The task is to find a biaxial strain in the (001) plane for BaSe (rock salt). At that biaxial strain in the (001) plane, the minimum direct gap should be 1.995 eV, within 0.005 eV. Calculations with PBEsol in FLEUR answer this. The settings at which a calculation may be performed are restricted to -1.5, -0.75, 0, +0.75 and +1.5 %.

The first run is at 0 %. It gives 2.038 eV.
Too high so far. One point cannot show the trend. The next run is at +0.75 %, and it gives 2.046 eV.
That step was in the wrong direction. So -0.75 %, on the other side, is next. It gives 1.996 eV.
This is within the tolerance. The search ends here.